### Which of the crystals that contain phosphorus reaches the wanted minimum direct gap

Which of 12 crystals that contain phosphorus has a minimum direct gap of 2.05 eV, within 0.07 eV? The candidates were calculated one at a time with PBE+D3(BJ) in CP2K to answer this. The calculations start from structures that had already been relaxed with PBE.

The following table gives the known mean atomic mass of each candidate.

| candidate | structure | mean atomic mass (u) |
|---|---|---|
| Al4GaP5 | R3m | 33 |
| AlIn3B2P6 | Cm | 48 |
| Al3Ga2AsP4 | R3m | 42 |
| GaAlP2 | Cm | 40 |
| InP3O9 | Cc | 27 |
| K3GaP2 | C2/c | 41 |
| AlGa3In3P7 | R3m | 57 |
| Zn3P2 | P4_2/nmc | 52 |
| AlGaSbP | Cm | 62 |
| Al5InP6 | Cm | 36 |
| Ga2In3AsP4 | R3m | 68 |
| Al3Ga2As2P3 | R3m | 46 |

The choice of candidates was guided by a trend seen earlier for crystals that contain phosphorus: where the mean atomic mass is higher, the minimum direct gap is mostly smaller.

1. The first calculation, for AlGa3In3P7, gives a minimum direct gap of 0.67 eV.
2. To raise the value, the search moves to a lower mean atomic mass and takes Al3Ga2AsP4 (42 u), which gives 1.33 eV.
3. Since the result lies below the target, the next candidate has a lower mean atomic mass. It is Al4GaP5, at 33 u, and it gives 2.07 eV.

This is the crystal the search was looking for, so no further candidates were examined.